## Selecting among crystals of space group C2/m by longitudinal speed of sound

Among 12 crystals of space group C2/m, the search looks for one with a longitudinal speed of sound of 5.04 km/s, within 0.20 km/s. Each candidate is calculated separately with PBEsol in VASP.

Values of the mean nearest-neighbour distance, known from earlier calculations, are available for every candidate:

| candidate | mean nearest-neighbour distance (Å) |
|---|---|
| TiAl6Ni | 2.62 |
| Sc4AlN5 | 2.17 |
| Tl2BiSbSe4 | 2.97 |
| YAl2InN4 | 2.12 |
| BaSrMg4Sb4 | 2.98 |
| Na3Y2InS6 | 2.72 |
| VInCd2O6 | 1.96 |
| Sc5InN6 | 2.22 |
| Ba4Sr2H3N3 | 2.65 |
| CoSi | 2.31 |
| BiTeSe | 2.82 |
| Sr2PtSO6 | 1.89 |

In crystals of space group C2/m, the longitudinal speed of sound is mostly lower when the mean nearest-neighbour distance is larger, as earlier results show. The search uses this trend to pick candidates.

The search starts with Sc5InN6, which gives 8.85 km/s. Since the value is above the target, a crystal with a larger mean nearest-neighbour distance is chosen next. This is BiTeSe, at 2.82 Å, and it gives 2.54 km/s. A straight line through the last two results puts the target at a mean nearest-neighbour distance of about 2.58 Å. Of the remaining candidates, TiAl6Ni comes nearest, at 2.62 Å, and gives 6.75 km/s. From the last two results, a linear estimate puts the target at about 2.70 Å in mean nearest-neighbour distance. Among those left, Na3Y2InS6 is nearest at 2.72 Å, and its result is 5.02 km/s. This crystal meets the target of 5.04 km/s, found after four runs.